This section determines the biaxial strain in the (001) plane for which B4SbAs3 (Cm) has a volume per atom of 14.076 Å³, with a tolerance of 0.030 Å³. The calculations were done with UPET 0.3.1 at the PET-MAD-S 1.6 level. Only the settings -3, -2, -1 and 0 % can be run.

The search starts at -2 %, with a result of 14.309 Å³. Stretching a crystal usually gives it more volume, and the value so far is too high. The next run accordingly uses -3 % and yields 14.087 Å³. This meets the target of 14.076 Å³ within the tolerance, and the search stops here.